For NaTaO3 (cubic perovskite), we search for the biaxial strain in the (001) plane that gives a minimum direct gap of 2.953 eV, within 0.007 eV, using LDA as implemented in GPAW. We compute this quantity only at 0, +1, +2 and +3 %.

At 0 %, the calculation yields 3.002 eV. The search starts at one end of the range, where the value turns out too high. The remaining settings all lie on one side, and the run with +1 % returns 2.957 eV. This run satisfies the tolerance and completes the search.